At which biaxial strain in the (0001) plane does IrPbAsP (P3m1) reach a strain normal to the plane of −1.87 %, within 0.20 %? PBEsol calculations in VASP answer this. The available settings are -2, -1, +1 and +2 %, and no others.

The first run, at −1 %, gives 0.83 %. Because a crystal that is stretched in a plane usually gets thinner across it, a value that is too high calls for +1 %. Result: −0.83 %. Drawing a straight line through the last two results gives roughly +2.3 %. The closest setting, +2 %, yields −1.91 %. The target of −1.87 % is met within the tolerance, and the search stops here.